Find the shear strain between [100] and [010] that brings the mean nearest-neighbour distance of Zr2Ni2SiGe3 (Pm) to 2.4798 Å within 0.0007 Å. Calculations use MACE-MPA-0 in MACE. The runs are restricted to 0, +1.8, +3.6 and +5.4 %, and no other settings are available.

A first calculation at 0 % yields 2.4849 Å. The first run, at the outermost setting, gave a value that is too high. With that, the search can only move in one direction. Next comes +1.8 %, with a result of 2.4802 Å. The target of 2.4798 Å is met at +1.8 % (2.4802 Å), after two runs.